Ba2ZrTiO6 (P4/mmm) and the biaxial strain in the (110) plane needed for a target density

This search asks which biaxial strain in the (110) plane gives Ba2ZrTiO6 (P4/mmm) a density of 5.952 g/cm³, to within 0.020 g/cm³. Each step is a rigid-ion Morse calculation in LAMMPS. We can compute the crystal only at -2, -1, 0, +1 and +2 %.

A first calculation at -1 % yields 6.190 g/cm³. So far the result is too high, and physics points the way: stretching a crystal usually lowers its density. The search therefore tries +1 % and obtains 6.032 g/cm³. Fitting a straight line to the last two runs, we expect the target at about +2.0 %. The run at +2 %, the nearest setting, returns 5.953 g/cm³. The value falls inside the tolerance around the target, which ends the search after three runs.